Which of 15 crystals that contain titanium has a density of 5.631 g/cm³, within 0.200 g/cm³? I calculate the density one candidate at a time with MACE-MPA-0 in MACE. The mean atomic mass is already known for each candidate, as listed below.

\begin{tabular}{lrr}
\hline
candidate & structure & mean atomic mass (u) \\
\hline
Ti5NiPd2Si8 & Pm & 46.0 \\
TiZnN2 & I-42d & 35.3 \\
HfTi3V2N6 & Pmm2 & 42.3 \\
Zr2TiSnTe8 & P2/m & 114.2 \\
Ca3ZrTi2O9 & P4/mmm & 30.1 \\
Ti2TaCo8Ni & Pmm2 & 67.2 \\
Sr2ZrTi2SnPb2O12 & I4mm & 54.4 \\
BaTiTe3 & P6\_3/mmc & 113.6 \\
Ti5Ni4Pt4Ge3 & Pm & 92.0 \\
Ti3CoNi2Si2Ge & Pm & 49.9 \\
Sr4TiNb2PbO12 & P4/mmm & 49.2 \\
Hf2Ti2C3N & R3m & 62.8 \\
PrTiO3 & R-3c & 47.4 \\
DyTiSi & P4/nmm & 79.5 \\
ZrTiO4 & R-3m & 33.8 \\
\hline
\end{tabular}

Guide for the choice: in earlier results for crystals that contain titanium, crystals with a higher mean atomic mass have mostly had a higher density.

First, ZrTiO4: 5.387 g/cm³. Too low. I pick TiZnN2, with a higher mean atomic mass of 35.3 u, and get 4.764 g/cm³. For TiZnN2, the value went the wrong way, which shows that the mean atomic mass is only part of the picture. Since the value falls short, I move to a higher mean atomic mass and choose Sr4TiNb2PbO12 (49.2 u). The result is 5.619 g/cm³. It matches the target of 5.631 g/cm³, and I stop after three runs.